The task is to find, among 11 films that contain arsenic, one whose ionisation energy is 5.130 eV within 0.040 eV. Candidates are calculated one by one with PBE, using VASP.

The table that follows lists the band gap of each candidate, taken from earlier calculations.

| candidate | crystal structure | film | band gap (eV) |
|---|---|---|---|
| Cd2As2O7(110) | C2/m | 5.6 Å | 1.950 |
| Al6Ga4Sb5As5(100) | – | 8 Å, Sb at the surface | 0.593 |
| Al2AsP(010) | Cm | 17.9 Å | 1.069 |
| AlAs(110) | zinc blende | 16.2 Å | 1.026 |
| LiBeAs(100) | P4/nmm | 5.6 Å | 0.481 |
| ZnGeAsP(11-20) | R3m | 4.0 Å | 1.166 |
| Ga2InSbAs2(11-20) | P3m1 | 8.5 Å | 0.796 |
| GaAlAs2(11-20) | R3m | 12.2 Å | 0.998 |
| Ga5SbAs2P2(11-20) | R3m | 4.1 Å | 1.536 |
| AlInAsP(11-20) | R3m | 8.2 Å | 1.367 |
| Ga2In3As5(100) | I-4m2 | 4.3 Å | 1.069 |

For films that contain arsenic, earlier results link a larger band gap to a higher ionisation energy in most cases. The choice of the next candidate follows this rule. Calculated first, Ga2InSbAs2(11-20) has an ionisation energy of 4.769 eV. The result lies below the target. The next candidate therefore has a larger band gap, namely GaAlAs2(11-20) at 0.998 eV, and gives 5.114 eV. With this result inside the tolerance, the search among the crystals stops here.